The question here is at which pressure the lattice parameter c of Ba2TiNbO6 (P4/mmm) reaches 7.903 Å, within 0.007 Å. We answer it with PBEsol calculations in the unnamed code. Runs can be done at 0, 2.5, 5, 7.5 and 10 GPa, but not at any setting in between or beyond.

Our starting point is 0 GPa, which gives 8.041 Å.
The current result is too high. Given that pressure usually shortens the lattice parameters, the setting 5 GPa is the sensible next step, and it yields 7.969 Å.
Drawing a straight line through the last two points puts the target near 9.6 GPa, so we run at 10 GPa, the closest setting available, and get 7.906 Å.
This result is close enough, so no further runs are needed.